### Effect of biaxial strain in the (010) plane on the electronic permittivity of HfGeO4 (Cmmm)

To find the biaxial strain in the (010) plane that gives HfGeO4 (Cmmm) an electronic permittivity of 4.544 (within 0.007), we ran a series of PBEsol calculations in VASP 6.6.1. For this question, the choice is limited to -2.4, -1.6, -0.8 and 0 %, since those are the only settings at which runs are possible.

A first calculation at 0 % returns 4.688.

Starting from an extreme setting, the first result was too high. Settings on that side are exhausted by definition, so we move inward to -1.6 %. The result there is 4.588.

A straight line through the last two runs reaches the target at about -2.30 %. The nearest available setting is -2.4 %, which gives 4.549.

That result is close enough to the target, and the search ends.